This search targets a volume per atom of 12.403 Å³, within 0.030 Å³, for RbRu4O8 (I4/m), varying the biaxial strain in the (001) plane. All runs use PBEsol in VASP. Runs can be performed at 0, +1.2, +2.4 and +3.6 %, and at no other setting.

A first calculation at 0 % gives 11.776 Å³. It is known that stretching a crystal usually gives it more volume. As the value was too low, the search moved to +1.2 %, and the result was 11.995 Å³. Linear estimation from the last two runs places the target near +3.4 %. The closest available setting, +3.6 %, gives 12.412 Å³. This lies within the tolerance of the target value, and the search ends here.